For HfSiO4 (Cmmm), the minimum direct gap depends on the biaxial strain in the (100) plane. The aim is a minimum direct gap of 2.39 eV, within 0.01 eV. We calculate it with r2SCAN in GPAW. The crystal structures had been relaxed beforehand with PBE. Only the settings -2.4, -1.2, 0, +1.2 and +2.4 % can be computed. Values between them are not available.

The search starts at 0 %, which gives 2.45 eV. The result lies too high. A single run cannot tell us the direction. A second run at -1.2 % gives 2.39 eV. The target of 2.39 eV is thus met. The search required two runs.